**Finding the biaxial strain in the (0001) plane that gives Ca4PdO6 (R-3c) its desired mean nearest-neighbour distance**

At which biaxial strain in the (0001) plane does the mean nearest-neighbour distance of Ca4PdO6 (R-3c) reach 2.1672 Å, within 0.0008 Å? Calculations with LAK in VASP 6.6.1 are used to answer this question. Calculations are available only at the following settings: -3.6, -2.4, -1.2 and 0 %.

An initial run is made at −1.2 %, and it gives 2.1723 Å. It is well established that stretching a crystal usually moves its atoms apart. As the current result was too high, the setting −2.4 % was the sensible next choice, and it returned 2.1667 Å. The result falls within the tolerance, which concludes the search. Between the runs, the value should pass through exactly 2.1672 Å at approximately −2.29 %.